Dependence of the mean nearest-neighbour distance of Be (hcp) on share of Be replaced by Zn

This section determines the share of Be replaced by Zn at which the mean nearest-neighbour distance of Be (hcp) reaches 2.606 Å, within 0.009 Å. The question is answered by calculations with PBEsol in VASP 6.6.1. Only the settings 0, 33.3, 50, 83.3 and 100 % are accessible to calculation.

The search begins at 33.3 %, where the result is 2.358 Å. As the value is too low and the direction of change is not yet known, a second run at 50 % is performed, with a result of 2.376 Å. Since the previous change was in the right direction but too small, the setting is advanced to 100 %, where the result is 2.607 Å. The value falls within the accepted tolerance, which brings the search to an end after three runs. Interpolation between the runs places the exact value of 2.606 Å at about 99.8 %.